Finding a crystal with a given density among crystals of the CsCl type

Here we search for a density of 6.39 g/cm³, within 0.40 g/cm³, among 15 crystals of the CsCl type. Candidates are calculated one at a time with PET-OMat-S in UPET. The following table gives the known mean atomic mass for each candidate.

```
candidate,mean atomic mass (u)
LaTl,172
ScCd,79
WMo,140
ScRu,73
CsAu,165
HfPb,193
TiCu,56
HfPt,187
EuMg,88
TiPt,121
ZnCu,64
ScCu,54
ScPt,120
ZrPt,143
InRu,108
```

For crystals of the CsCl type, a higher mean atomic mass mostly goes with a higher density, according to earlier results. This helps us decide which candidate to try.

Starting with HfPb, we get a density of 13.36 g/cm³. The result is above the target. We therefore pick a crystal with a lower mean atomic mass, ScPt (120 u), and get 11.02 g/cm³. That is too high, so the next candidate should have a lower mean atomic mass: TiCu, with 56 u. It gives 6.36 g/cm³. This lies within the tolerance of the target, so we have found our crystal.